The aim is to find the biaxial strain in the plane normal to [001] at which the minimum direct gap of BN (P6_3/mmc) reaches 4.44 eV, within 0.01 eV. Calculations with PBEsol in the unnamed code are used to answer this. Only the settings 0, +0.6, +1.2, +1.8, +2.4 and +3 % were available for the runs.

At +2.4 %, the first calculation gives a value of 4.30 eV.

The first value lies below the target, but with only one point the direction is unclear. A second run at +1.2 % gives 4.39 eV.

A straight line through the last two runs reaches the target at about +0.53 %. The nearest available setting is +0.6 %, which gives 4.44 eV.

That value is close enough to the target of 4.44 eV, and no further runs are needed.

The runs discussed above are summarized below, listed in the sequence in which they were made.

| strain (%) | minimum direct gap (eV) |
|---|---|
| 2.4 | 4.30 |
| 1.2 | 4.39 |
| 0.6 | 4.44 |